At which strain along [0001] under uniaxial stress does the Poisson's ratio of AlIn2N3 (P-3m1) reach 0.2506, within 0.0005? This is determined here through PBEsol calculations in Quantum ESPRESSO. The runs were restricted to -2.4, -1.2, 0, +1.2 and +2.4 %, and no other settings can be evaluated.

The run at 0 % returns 0.2549.

Since the value is too high and the direction is not yet known, +2.4 % is tried next. The result is 0.2509. The value is sufficiently close to the target of 0.2506, and the search is complete after two runs.